In this section, 14 crystals of space group C2/m were searched for one with a formation energy of −1.545 eV/atom to within 0.100 eV/atom. The runs were made one after another with r2SCAN in VASP. Previous calculations supplied the volume per atom of all candidates, which are set out in the following table.

```
candidate   volume per atom (Å³)
Cd3Os4Si3                 15.171
BaZrAl8                   20.718
Ti2CN                      9.832
Ge6Te2SeS3                22.883
Ba2LaRuO6                 15.678
Au2As2P                   21.669
Cd2As2O7                  13.895
CaFeClO2                  16.365
Cu3BiSe4                  20.535
Ag2Pt3                    16.006
Al3W2MoO12                 9.992
Ti2Nb3N5                  10.249
Sc2GaInN4                 11.285
Pb5SeS4                   27.210
```

For crystals of space group C2/m, earlier work had found that the formation energy tended to be higher when the volume per atom was larger. This served as a guide in choosing candidates.

A first calculation, for BaZrAl8, gave a formation energy of −0.161 eV/atom. The value lay above the target. The next candidate therefore had a smaller volume per atom: Cd2As2O7, with 13.895 Å³, which gave −1.438 eV/atom. Too high a value led to Sc2GaInN4, whose volume per atom of 11.285 Å³ was smaller. The calculation gave −1.090 eV/atom. Against expectation, the result for Sc2GaInN4 lay further from the target, showing that the volume per atom was not all that counted. Further candidates followed. Since the result was too high, the search moved to Ti2CN, a crystal with a smaller volume per atom of 9.832 Å³. Its value was −1.548 eV/atom. With this, the crystal in question had been found, and the search concluded.